I searched 12 crystals of space group P4mm that contain silicon for an elastic constant C12 of 29.3 GPa, allowing 3.0 GPa. The calculations were made with PET-OMat-S in UPET, one candidate after another. As a starting point, here are the volumes per atom of the candidates from earlier calculations.

```
candidate    volume per atom (Å³)
Ni2Pd2SiGe                 13.329
Sc2V2SiGe                  16.917
Ni2Pt2Si3Ge                13.801
CaAl2Si2                   23.948
Pd3PtSi4                   14.585
NbWSi3Ge                   14.634
CdCoIrSi                   14.045
ZrHfCu2Si4                 15.399
PdPtSiGe                   15.567
CoNi2PtSi8                 13.872
VWSi3Ge                    13.728
Ni2Ir2SiGe                 13.073
```

To choose the next candidate, I relied on earlier results for crystals of space group P4mm that contain silicon: those with a larger volume per atom mostly show a lower elastic constant C12.

For NbWSi3Ge, the first candidate, the result was 140.2 GPa. This value is too high. A larger volume per atom was called for, so I chose CaAl2Si2, at 23.948 Å³, which gave 28.4 GPa. This crystal is therefore the one sought, found after two runs.